I want to find, among 12 crystals that contain silicon, one with a minimum direct gap of 0.7 eV, within 0.1 eV. I compute the candidates one after another with PBE in GPAW. All structures used here had first been relaxed with PBEsol. Known beforehand is the mean atomic mass of each candidate, as listed here:

| candidate | structure | mean atomic mass (u) |
|---|---|---|
| Si4SnC5 | P3m1 | 29.1 |
| Si2Bi3PO14 | P1 | 46.9 |
| Si3Ge4Sn | Pmm2 | 61.7 |
| Zn3CdSiSnO8 | R3m | 41.7 |
| ZnSiO3 | C2/m | 28.3 |
| HfSi2GeO8 | Pm | 36.3 |
| SiS2 | I-42d | 30.7 |
| Si3Ge2SnN8 | Pm | 32.9 |
| Si4GeSn | Imm2 | 50.6 |
| Si3SnC4 | Cm | 31.4 |
| Cr2WSi6 | C222 | 50.7 |
| Si2SnC3 | Imm2 | 35.2 |

Earlier results for crystals that contain silicon show that those with a higher mean atomic mass mostly have a smaller minimum direct gap. I use this to guide the choice of the next candidate.

1. I start with Cr2WSi6. Its minimum direct gap comes out as 0.4 eV.
2. The value is below the target. I move to Si2Bi3PO14, whose mean atomic mass is lower (46.9 u), and obtain 0.7 eV.

This crystal is the one I was looking for, so the search ends here.